This section asks which thickness of a film with (001) faces gives Na2S (Pnma) a mean nearest-neighbour distance of 2.7049 Å, within 0.0050 Å, and answers it with PET-OMat-S calculations in UPET 0.3.1. Calculations can be done at 4.2, 8.3, 12.5 and 16.6 Å and at no other setting.

The search begins at 16.6 Å, with a result of 2.7548 Å. A value that is too high at the outermost setting leaves a single direction open. The search therefore continues with 12.5 Å and obtains 2.7420 Å. The last step went the right way but not far enough, so the next run is at 4.2 Å, further on. It gives 2.6552 Å. With the target between the values at 4.2 Å and 12.5 Å, the setting 8.3 Å is chosen next. It gives 2.7069 Å. With this value the target of 2.7049 Å is met, and no further run is needed.